Finding the biaxial strain in the (001) plane that gives RuO2 (rutile) a chosen strain normal to the plane

The aim is a strain normal to the plane of 0.9 % for RuO2 (rutile), within 0.2 %, and the setting to vary is the biaxial strain in the (001) plane. Each run is a PBEsol calculation in Quantum ESPRESSO 7.5. I can only run the calculation at -2.4, -1.2, +1.2 and +2.4 %, so I will restrict the search to these settings.

I begin at +2.4 %, which gives -1.9 %. The current result is too low. I use the fact that a crystal that is stretched in a plane usually gets thinner across it, so -1.2 % is the natural next step. It gives 0.9 %. This is close enough to the target of 0.9 %, and the search ends after two runs.